Target shortest interatomic distance for TlBr (zinc blende), varying the pressure

The question is at which pressure the shortest interatomic distance of TlBr (zinc blende) comes to 2.32 Å, within 0.03 Å. It is settled by PBE calculations run in the unnamed plane-wave code. We can run at -1, 0, 3, 7, 15, 30, 50, 75 and 100 GPa, nothing in between.

A first calculation at 0 GPa yields 3.25 Å. Pressure usually brings the atoms closer together. With the current value too high, that points to 7 GPa, which gives 2.93 Å. Following a straight line through the last two runs, about 20.3 GPa should hit the target. At 15 GPa, the nearest setting available, the result is 2.79 Å.

A straight line through the last two runs reaches the target at about 41.9 GPa. The nearest available setting is 50 GPa, which gives 2.51 Å. Drawing a straight line through the last two results puts the target near 73.7 GPa. Next run at 75 GPa, the nearest available, gives 2.41 Å. The last two runs give a linear estimate of about 97.5 GPa. Nearest available: 100 GPa, with 2.34 Å. Target reached within the tolerance after six runs, so no further runs are needed.

The runs, in the sequence they were carried out:

| pressure (GPa) | shortest distance (Å) |
|---|---|
| 0 | 3.25 |
| 7 | 2.93 |
| 15 | 2.79 |
| 50 | 2.51 |
| 75 | 2.41 |
| 100 | 2.34 |